### Screening crystals of space group P6/mmm by density of states near the Fermi level

The aim is to find, among 11 crystals of space group P6/mmm, one with a density of states near the Fermi level of 0.58 states/eV per atom, within 0.02 states/eV per atom. Candidates are calculated one by one with LDA in GPAW. The crystal structures were relaxed beforehand with PBE.

Candidates with their known mean atomic mass:

| candidate | mean atomic mass (u) |
|---|---|
| PtGe2 | 113 |
| BaSi2 | 64 |
| LuCo3P2 | 69 |
| ZrCo3B2 | 48 |
| BaSb2 | 127 |
| BaP2 | 66 |
| SnC6 | 27 |
| LuCo3B2 | 62 |
| InH2Cl | 38 |
| BaAs2 | 96 |
| Zn2Bi | 113 |

In earlier results for crystals of space group P6/mmm, mean atomic mass and density of states near the Fermi level mostly rise together. A candidate with a higher mean atomic mass is therefore expected to have a higher density of states near the Fermi level.

The first candidate is BaSi2, with a density of states near the Fermi level of 0.63 states/eV per atom. The last result is too high. A lower mean atomic mass points to ZrCo3B2 (48 u), which gives 0.52 states/eV per atom. By a straight line through the two latest results, the target lies near a mean atomic mass of 57 u. LuCo3B2, at 62 u, is nearest and gives 0.57 states/eV per atom. That matches 0.58 states/eV per atom within the tolerance. The search stops after three runs.